For Mg14SnSb (Amm2), runs with PET-OMat-S in UPET were used to locate the biaxial strain in the (001) plane that gives a volume per atom of 22.97 Å³ ± 0.04 Å³. The search is restricted to the computed settings, namely -2.4, -1.6, -0.8 and 0 %.

At 0 %, the initial calculation yields 23.10 Å³. As stretching a crystal usually gives it more volume, and the value obtained so far was too high, the search continued with -1.6 %. The result was 22.69 Å³.

From the last two points, a linear estimate puts the target at roughly -0.51 %. The nearest setting is -0.8 %, where the result is 22.89 Å³. The closest result, 22.89 Å³, was obtained with -0.8 %, but it is not within the tolerance. Neither is the result of the neighbouring setting. The two settings, -0.8 % and 0 %, give values on either side of 22.97 Å³, and a linear estimate places the target at approximately -0.50 %.